Calculations with r2SCAN in the unnamed plane-wave code are used to answer one question: at which share of Ti replaced by V does TiO2 (Pbca) reach a lattice parameter b of 9.041 Å, within 0.007 Å? Only a fixed set of settings can be run: 0, 37.5, 50, 87.5 and 100 %.

Our first run is at 37.5 %. It yields 9.139 Å. Too high. Since one run gives no direction, the next run is at 87.5 %, and it yields 9.064 Å. The direction was right and the step too short. A run further on, at 100 %, gives 9.042 Å. This is within the tolerance of the target, so the search ends after three runs.